Progress on finding the biaxial strain in the (001) plane that gives MgZn2CdO4 (Pm) the wanted in-plane stress

The question for this part of the work was at what biaxial strain in the (001) plane the in-plane stress of MgZn2CdO4 (Pm) comes to 2.33 GPa, within 0.20 GPa. We answered it with SevenNet-l3i5 calculations in SevenNet. The calculations could only be carried out at -1.6, -0.8, +0.8 and +1.6 %, so the answer has to be read from these settings.

The search opened with a run at +0.8 %, which gave 1.16 GPa. The value obtained so far was too low, and since more stretching needs more tensile stress, the search moved to +1.6 %, which gave 2.34 GPa. The result matches the target of 2.33 GPa within the tolerance, and with two runs made the search was finished.